**Finding the biaxial strain in the (111) plane that gives LiF (rock salt) a chosen minimum direct gap**

At which biaxial strain in the (111) plane does the minimum direct gap of LiF (rock salt) come to 13.62 eV, within 0.01 eV? We determine this with G0W0@PBE in VASP. For the structures, we rely on a prior relaxation with PBEsol. Only the settings -0.5, 0, +0.5 and +1 % are open to calculation.

A first calculation at +0.5 % gives 13.43 eV.

To find the direction from a value that is too low, we add a run at 0 %, which yields 13.55 eV.

The last two runs, joined by a straight line, point to about -0.29 %. At -0.5 %, the nearest available setting, the result is 13.62 eV.

The value falls within the tolerance, and the search concludes here.